# Finding the right mean nearest-neighbour distance among crystals that contain hafnium

Among 12 crystals that contain hafnium, one was sought with a mean nearest-neighbour distance of 2.681 Å, within 0.030 Å. The PBE calculations, run in CP2K, took one candidate at a time.

Each candidate's mean atomic mass was already available and is listed below.

| candidate | mean atomic mass (u) |
|---|---|
| Sr2ZrHfO6 (P4/mmm) | 54.09 |
| Hf3InN4 (Pm-3m) | 88.29 |
| Hf3Ge4Sn (P-43m) | 118.09 |
| Zr4Hf3Pb (Pmm2) | 138.45 |
| Hf2NbN2 (R3m) | 95.58 |
| HfTiO4 (C2/m) | 48.39 |
| HfNb2Pb3O9 (Cmmm) | 75.33 |
| Hf2CN (R3m) | 95.75 |
| Ba2SrHf3O9 (P4/mmm) | 69.45 |
| HfAl2PbO6 (Imm2) | 53.56 |
| HfNbSi2 (Pmmm) | 81.89 |
| HfGeO4 (Pc) | 52.52 |

Previous calculations on crystals that contain hafnium had shown a tendency for the mean nearest-neighbour distance to be larger when the mean atomic mass was higher. That tendency guided which candidate came next. The calculation for HfAl2PbO6, the first candidate, gave 1.981 Å. Since the value was below the target, Hf3Ge4Sn was tried next, with a higher mean atomic mass of 118.09 u. The result was 2.664 Å. This crystal met the target, and the search ended there.